**Finding the biaxial strain in the (110) plane at which HfW (CsCl type) reaches a set Fermi velocity**

Calculations with PBEsol in VASP 6.6.1 determine at which biaxial strain in the (110) plane the Fermi velocity of HfW (CsCl type) reaches 5.15 ×10⁵ m/s, to within 0.01 ×10⁵ m/s. Only the settings 0, +0.8, +1.6 and +2.4 % can be computed.

A first calculation at +1.6 % returns 5.00 ×10⁵ m/s.

This is too low, and a single run does not show which way to go. A second run at +0.8 % gives 5.08 ×10⁵ m/s.

A straight line through the two latest results meets the target near +0.10 %, so the next run uses 0 % and gives 5.15 ×10⁵ m/s.

This matches the target within the tolerance. The search ends here, after three runs.